A maximum zone-centre phonon frequency without LO shift of 383.02 cm⁻¹, within 20.00 cm⁻¹, was sought among 11 crystals that contain zinc by calculating one candidate at a time with SevenNet-0 in SevenNet. For each candidate, the volume per atom is known from previous calculations and is shown in the table below.

```
candidate    structure  volume per atom (Å³)
ZnHgS2            R-3m                 19.28
Mg3ZnSe4          Cmmm                 20.62
Na2ZnGeO4       C222_1                 14.12
La6ZnInC2       P4/mmm                 28.38
MgZn5Cd2Se8       P3m1                 25.59
ZnBe3SO3            Pm                 10.14
ScZnGaC2         P-4m2                 13.62
Y4ZnAs4O         P-43m                 22.68
ZnCd4HgS6           Cm                 25.32
Zn3BN3          P4/mmm                 10.54
Zn4Te2SeS           Pm                 25.65
```

Among crystals that contain zinc, a larger volume per atom has been found in earlier results to go mostly with a lower maximum zone-centre phonon frequency without LO shift, and the choice of candidates was guided accordingly.

The search was begun with ZnBe3SO3, for which 882.95 cm⁻¹ was obtained. This result is too high, so a candidate with a larger volume per atom was taken next: ZnHgS2, with a volume per atom of 19.28 Å³. It gave 262.11 cm⁻¹. As the value fell short of the target, Na2ZnGeO4, whose volume per atom is smaller at 14.12 Å³, was calculated next and gave 736.17 cm⁻¹. The search was concluded without a match. On the basis of the results obtained and the rule by which the search was guided, the sought crystal would be expected to have a volume per atom between 14.12 Å³ and 19.28 Å³, but none of the remaining untried candidates falls in that range. The closest value found was that of ZnHgS2, at 262.11 cm⁻¹.